# Choosing from crystals that contain zirconium on the basis of bulk modulus

Among 12 crystals that contain zirconium, one is sought whose bulk modulus lies within 5.0 GPa of 174.4 GPa. The bulk modulus is obtained candidate by candidate from PBE calculations in CP2K 2026.2.

The formation energy of each candidate is known from earlier calculations and is listed below.

| candidate | structure | formation energy (eV/atom) |
|---|---|---|
| ZrCoP | half-Heusler | -0.9557 |
| ZrO2 | P4_2/mnm | -3.3674 |
| PbZrO3 | cubic perovskite | -2.4501 |
| ZrZn3 | Cu3Au type | -0.2582 |
| ZrHfPb2O6 | P4/mmm | -2.5276 |
| ZrTiPd2Sn2 | P-4m2 | -0.6100 |
| ZrPbSeO2 | P4/mmm | -1.8472 |
| CaZrS3 | R32 | -1.7496 |
| CaZrO3 | cubic perovskite | -3.1340 |
| ScZr3 | Cu3Au type | 0.0250 |
| ZrO2 | fluorite | -3.3820 |
| ZrHfO4 | P-4m2 | -3.4868 |

The choice is guided by earlier results for crystals that contain zirconium, in which a higher formation energy is mostly accompanied by a lower bulk modulus.

The search begins with ZrCoP, which gives 167.3 GPa. The result falls short of the target. The next candidate is therefore CaZrS3, whose formation energy is lower at -1.7496 eV/atom, and it yields 66.0 GPa. Against expectation, the result for CaZrS3 is further off, and the formation energy alone cannot be relied upon. With the result below the target, ZrHfO4 follows, having a formation energy of -3.4868 eV/atom, which is lower. Its result is 174.4 GPa. That result is within the tolerance, and this crystal is therefore the one sought.